At which strain along [110] under uniaxial stress does SiSn3 (P-4m2) have a mean nearest-neighbour distance of 2.6903 Å? We accept a deviation of 0.0004 Å. The calculations use r2SCAN in GPAW 26.7.0. You can run the calculation at -0.8, 0, +0.8 and +1.6 %, but at no other setting.

At 0 %, the first run gives 2.6842 Å.

The value so far is too low. Since stretching a crystal usually moves its atoms apart, we move to +1.6 %. It gives 2.6904 Å.

This lies within the tolerance. The search took two runs.

Between the runs, interpolation gives exactly 2.6903 Å at about +1.574 %.